**Finding the biaxial strain in the (0001) plane that gives AlGa2InO6 (R3) the wanted minimum direct gap**

For AlGa2InO6 (R3), the minimum direct gap should come to 2.632 eV, within 0.030 eV, and the task is to find the biaxial strain in the (0001) plane that does this. Calculations are made with PBEsol in VASP. For reference, the settings that can be run are -2.4, -1.2, 0, +1.2 and +2.4 %. Values in between cannot be computed directly.

The run at 0 % comes out at 2.841 eV. That is too high. With one run it is not yet clear which way to go, so a second run is made at +2.4 %. It gives 2.379 eV. A straight line through the last two runs reaches the target at about +1.1 %. The nearest available setting is +1.2 %, which gives 2.648 eV. With this result inside the tolerance, the search is complete after three runs.